Question: at which share of In replaced by Al does the density of In5Sb2P3 (Cm) reach 4.96 g/cm³, within 0.09 g/cm³? Calculations with PBE in SIESTA 5.4.2 are used to find out. Runs can be done only at 0, 40, 60, 80 and 100 %.

Beginning with 60 %, the value comes out at 4.00 g/cm³.

With the value below target, the next run goes to 0 % to see the trend. It gives 4.95 g/cm³.

Close enough to 4.96 g/cm³. Stopped after two runs.